Picking out one of the crystals that contain cadmium by its minimum direct gap

Here 10 crystals that contain cadmium are screened for a minimum direct gap of 2.334 eV, with a tolerance of 0.070 eV, by calculating one candidate after the other with LDA in VASP 6.6.1. The crystal structures were relaxed beforehand with HSE06.

The mean atomic mass is already known for every candidate and is listed below.

```
candidate           mean atomic mass (u)
MgCd2S3 (Immm)                     57.55
CdZnS2 (I-42d)                     60.48
CdGeN2 (Pna2_1)                    53.26
Mg2CdSeS2 (Cmc2_1)                 50.69
CdP2 (Pna2_1)                      58.12
CdGeP2 (I-42d)                     61.75
CdCN2 (R-3m)                       38.11
GaCd2CuS4 (I-42m)                  60.79
CdSiN2 (Pna2_1)                    42.13
Cd4SiGeO8 (P2/m)                   48.45
```

For crystals that contain cadmium, earlier results show that the minimum direct gap is mostly smaller where the mean atomic mass is higher, so the search follows that trend.

First up is Mg2CdSeS2, with a result of 2.123 eV.

As the result lies below the target, the search continues with Cd4SiGeO8, where the mean atomic mass is lower at 48.45 u, and obtains 0.834 eV.

The result for Cd4SiGeO8 moved away from the target, against the rule of thumb, so the mean atomic mass is evidently not all that matters. The search continues regardless. Being too low, this calls for a candidate with a mean atomic mass that is lower. CdCN2, at 38.11 u, gives 2.292 eV.

So CdCN2 is the answer, giving 2.292 eV, and the search needed three runs.